Among 12 crystals of space group Imm2, we seek one whose maximum zone-centre phonon frequency without LO shift equals 551.67 cm⁻¹ within 20.00 cm⁻¹, evaluating the candidates one after another with PET-OMat-S in UPET.

Earlier calculations provide the volume per atom for every candidate, as summarised below.

\begin{tabular}{lr}
\hline
candidate & volume per atom (Å³) \\
\hline
CoCuRu & 12.13 \\
Ta2Mo2Si7Ge & 14.37 \\
Al2WB2 & 12.70 \\
Ga5SbAs4 & 24.99 \\
Ga4InSb2As3 & 27.41 \\
GeBi2Te3Se & 35.33 \\
YZnCu & 18.95 \\
TiVMoN3 & 9.54 \\
GaIn2Sb3 & 34.25 \\
BeHg2Te3 & 31.42 \\
CaZrSi2Pb2 & 25.74 \\
Ni2PdPt2 & 13.80 \\
\hline
\end{tabular}

Previous results for crystals of space group Imm2 suggest that their maximum zone-centre phonon frequency without LO shift mostly falls as the volume per atom rises, being lower where the volume per atom is larger. This relation guided which candidates were tried.

We begin with Ni2PdPt2, which gives 220.67 cm⁻¹. The result is below the target, so TiVMoN3, with a smaller volume per atom of 9.54 Å³, is calculated next and gives 602.70 cm⁻¹. The straight line through the last two points reaches the target at a volume per atom near 10.11 Å³, and CoCuRu, whose volume per atom of 12.13 Å³ is closest among those left, yields 258.08 cm⁻¹. After three runs, no untried candidate remains with a volume per atom between 9.54 Å³ and 12.13 Å³, which is the interval where the results and the guiding rule place the wanted crystal. Of the crystals computed, TiVMoN3 came closest, with 602.70 cm⁻¹.